To find which of 9 films that contain zinc reaches a band gap of 0.81 eV within 0.07 eV, calculations with PBE in GPAW are made candidate by candidate. For each candidate, earlier calculations give the mean nearest-neighbour distance shown in the table.

```
candidate         crystal structure    film  mean nearest-neighbour distance (Å)
MnZn2Cu(110)                 P4/mmm   5.8 Å                                2.582
Zn2TeS(11-20)                   R3m   6.2 Å                                2.387
K4ZnP2(11-20)                  R-3m   8.5 Å                                2.779
MgZnO2(11-20)                   R3m   8.2 Å                                1.937
Zn2CdS3(100)                  I-4m2   7.9 Å                                2.344
ZnTe(110)               zinc blende  19.7 Å                                2.645
ZnSnAs2(11-20)                 P3m1   4.2 Å                                2.476
ZnCd2SeS2(11-20)               P3m1   8.3 Å                                2.438
ZnP2O6(001)                    C2/c   4.7 Å                                1.576
```

Among films that contain zinc, a larger mean nearest-neighbour distance has mostly gone with a smaller band gap in earlier results, and this guides the search. To begin with, Zn2TeS(11-20) is calculated and yields 1.88 eV. Since the result is too high, the next candidate has a larger mean nearest-neighbour distance. This is K4ZnP2(11-20), at 2.779 Å, and it gives 0.28 eV. A straight line through the last two results puts the target at a mean nearest-neighbour distance of about 2.649 Å. Of those left, ZnTe(110) comes nearest (2.645 Å), and it gives 1.41 eV. No crystal was found. According to the guiding rule and the values computed so far, the wanted structure should have a mean nearest-neighbour distance between 2.645 Å and 2.779 Å, but no untried candidate has a value in that range. The closest result was the 0.28 eV obtained for K4ZnP2(11-20).